Using PBEsol in VASP 6.6.1, I looked for the share of Si replaced by Sn at which the volume per atom of Si (diamond) equals 34.66 Å³ to within 0.70 Å³. Only the following settings could be computed: 0, 25, 50, 75 and 100 %.

My first run, at 25 %, gives 23.24 Å³. Since the value is too low and one run cannot show the direction, I added a run at 50 %. It gives 26.97 Å³. The direction was right, the distance too short. At 75 %, further on, I get 30.72 Å³. Still not there, although the trend is right. A step further, to 100 %, gives 34.93 Å³. This is within the tolerance, so the search is over.